This memo covers a search through 8 crystals that contain barium for an elastic constant C44 of 25 GPa, with a tolerance of 3 GPa. I run SevenNet-l3i5 calculations in SevenNet 0.13.0 on one candidate at a time.

From earlier calculations I already have the formation energy of every candidate. They are listed here.

| candidate | structure | formation energy (eV/atom) |
|---|---|---|
| Ba3ZrSn2O9 | P-3m1 | −2.5523 |
| BaTiSe3 | P3m1 | −1.2223 |
| Ba2ZrTiO6 | P4/mmm | −3.1483 |
| Ba2CoNiTe4 | P4mm | −0.9163 |
| Ba2NbBiO6 | P4/mmm | −2.2999 |
| BaSrZr2O6 | Fm-3m | −3.2083 |
| BaCu3Ru4O12 | Im-3 | −1.0082 |
| BaCaNb2O6 | P4/mmm | −2.7096 |

Earlier results for crystals that contain barium show that those with a higher formation energy mostly have a lower elastic constant C44. This relation guides the choice among the candidates.

Starting with Ba3ZrSn2O9, I obtain an elastic constant C44 of 91 GPa. Above the target, so next comes Ba2CoNiTe4, whose formation energy is higher at −0.9163 eV/atom. It gives 8 GPa. A straight line through the last two points gives a target formation energy of roughly −1.2514 eV/atom. Among those left, BaTiSe3 is closest at −1.2223 eV/atom, and its result is 23 GPa. That is within tolerance of the target, so this is the crystal the search was for.